We want the biaxial strain in the (0001) plane at which GaSe (P6_3mc) has an in-plane stress of 1.3 GPa, within 0.3 GPa. To find it, runs are made with r2SCAN+D3(BJ)-ATM in the unnamed code. Calculations can be run only at the following settings: -2.4, -1.2, +1.2 and +2.4 %.

The first run, at −2.4 %, gives −3.3 GPa.

The value so far is too low. Since more stretching needs more tensile stress, the next setting to try is −1.2 %, which gives −1.6 GPa.

The last two points, joined by a straight line, reach the target at about +0.8 %. The closest available setting, +1.2 %, gives 1.4 GPa.

That is close enough to the target to count, and the search ends here.